The aim is to find the pressure at which the lattice parameter c of MnHgPb2O4 (P4/mmm) reaches 9.20 Å, within 0.06 Å. Calculations with PBE in VASP 6.6.1 answer this. The calculations are available only at the following settings: 0, 2.5, 5 and 7.5 GPa.

The first run, at 0 GPa, gives 10.31 Å. It is known that pressure usually shortens the lattice parameters. With the current value too high, this fixes the side on which the next setting lies. The run at 2.5 GPa gave 9.61 Å. A linear estimate puts the target at roughly 4.0 GPa. The nearest setting, 5 GPa, gives 9.34 Å. The target has not yet been reached in this direction. Continuing to 7.5 GPa gives 9.16 Å. This value is within the tolerance. The search ends after four runs.